The aim of this search is to identify, among 10 films that contain gallium, one whose minimum direct gap equals 1.8 eV to within 0.1 eV. Each candidate was calculated individually with VASP at the PBEsol level.

For reference, the values of mean nearest-neighbour distance obtained in earlier calculations are summarised below for all candidates.

| candidate | crystal structure | film | mean nearest-neighbour distance (Å) |
|---|---|---|---|
| AlGa2As2P(100) | I-4m2 | 7.9 Å | 2.389 |
| GaInSbN(11-20) | P3m1 | 7.7 Å | 2.133 |
| GaP(11-20) | wurtzite | 15.3 Å | 2.333 |
| Al3GaSb4(11-20) | R3m | 10.9 Å | 2.651 |
| AlGa2SbAs2(100) | Imm2 | 8.3 Å | 2.481 |
| Al2Ga3As2P3(100) | Imm2 | 3.9 Å | 2.317 |
| GaInAs2(11-20) | R3m | 6.2 Å | 2.493 |
| AlGa3O6(0001) | – | 9 Å, Al at the surface | 1.877 |
| AlGaO3(11-20) | R3c | 9.8 Å | 1.857 |
| Ga5Sb4As(100) | I-4 | 9.5 Å | 2.611 |

For films that contain gallium, earlier calculations indicate that the minimum direct gap is mostly smaller where the mean nearest-neighbour distance is larger. This relation informed the order in which candidates were examined. The first candidate is Ga5Sb4As(100), for which the minimum direct gap comes out at 0.9 eV. Since the result is too low, a candidate with a smaller mean nearest-neighbour distance was selected, namely Al2Ga3As2P3(100) (2.317 Å), which gives 1.8 eV. This crystal meets the requirement, and no further candidates were examined.